We look for the shear strain between [001] and [110] that brings the minimum direct gap of SiC (zinc blende) to 4.730 eV, within 0.020 eV, using PBE calculations in CP2K. Each candidate setting must come from this list: 0, +1.5, +3 and +4.5 %.

The search opens at +1.5 % with a result of 4.620 eV. Too low. To find the direction, we add a run at +4.5 % and obtain 4.374 eV. A linear estimate places the target around +0.2 %. We take the nearest setting, 0 %, and obtain 4.720 eV. The value falls inside the tolerance around the target, which ends the search after three runs.